## Which of the crystals of space group P312 that contain oxygen has the desired elastic constant C11?

Our goal is an elastic constant C11 of 208 GPa, within 2 GPa, and the candidates are 11 crystals of space group P312 that contain oxygen. Each is calculated separately with MACE-MPA-0 using MACE 0.3.16.

The table below lists, for each candidate, the formation energy obtained in earlier calculations.

```
candidate  formation energy (eV/atom)
BaNbAsO6                        -2.38
PbSbAsO6                        -1.52
CaBiAsO6                        -1.71
LuTiSeO6                        -2.38
PbSbPO6                         -1.73
LuTiSO6                         -2.36
LaTiSO6                         -2.38
LuTiTeO6                        -2.55
InAg5SbO6                       -0.86
TaPbAsO6                        -2.04
SrPtTeO6                        -1.61
```

For crystals of space group P312 that contain oxygen, earlier results suggest that the formation energy and the elastic constant C11 tend to move in opposite directions: a higher formation energy mostly comes with a lower elastic constant C11. This guides the choice of candidates.

Our first calculation is for LuTiSeO6, and it returns an elastic constant C11 of 227 GPa. Being above the target, the result points toward a higher formation energy, so we calculate TaPbAsO6 (-2.04 eV/atom) and find 207 GPa. After two runs, TaPbAsO6 gives 207 GPa and so satisfies the target of 208 GPa.